Calculations with WC in SIESTA are used to find the strain along [001] under uniaxial stress at which the density of ZrTi3N4 (C2/m) comes to 6.04 g/cm³, within 0.01 g/cm³. Runs are possible at -1.5, -0.75, 0, +0.75 and +1.5 %, and not at any setting in between.

At 0 %, the first run yields 5.99 g/cm³. Here the value is too low, and stretching a crystal usually lowers its density. This points to −0.75 % as the next setting, which yields 6.01 g/cm³. The last two results, joined by a straight line, reach the target at about −1.88 %. A run at −1.5 %, the nearest setting, gives 6.04 g/cm³. This is close enough to the target to fall within the tolerance, and the search finishes with three runs.